Task: set the biaxial strain in the (0001) plane so that the band gap of Si3Ge3N8 (P-6) is 2.406 eV, within 0.050 eV. Method: PBE. Program: VASP. Only the settings 0, +1.2, +2.4 and +3.6 % can be computed.

Run 1 is at 0 %. It gives 3.002 eV. The value from the first run is too high. That run used an extreme setting, so only one direction is left. We take +1.2 % next. The result is 2.720 eV.

From the last two runs, a straight line puts the target at about +2.5 %. At +2.4 %, the closest setting, the run gives 2.392 eV. This matches 2.406 eV within the tolerance. The search stops after three runs.